## Finding the pressure at which Au2S (Pn-3m) has a desired band gap

This study addressed the pressure required for a band gap of 2.004 eV in Au2S (Pn-3m), within 0.010 eV. The band gap was calculated with PBE using FLEUR. All calculations used structures previously relaxed with r2SCAN. Only the settings 0, 1, 2 and 4 GPa were available for the calculations.

At 4 GPa, the initial run resulted in 1.909 eV. Since the opening run at an outermost setting fell short of the target, the search continued on the one remaining side, with 1 GPa, which yielded 2.062 eV. Drawing a straight line through the last two points gave an estimate of about 2.1 GPa. The nearest available setting was 2 GPa, which gave 2.009 eV. This met the target of 2.004 eV within the tolerance, completing the search after three runs.